Here's a search for the uniaxial strain along x at which TiAl (P4/mmm) has an energy above the undeformed crystal of 4.5 meV/atom (tolerance 0.5 meV/atom). All runs are r2SCAN, done in the unnamed plane-wave code. We can only run at -3, -2.5, -2, -1.5, -1 and −0.5 %, which means the closest match among those is the best we can report.

First run: −1 %, giving 1.1 meV/atom. The value so far is too low. Since the energy rises as the crystal is deformed further, the next setting to try is −1.5 %, which gave 2.5 meV/atom. Right direction, not enough distance. Going further to −2 % gives 4.5 meV/atom. That sits within the tolerance of the target, so no further runs are needed. Total: three runs.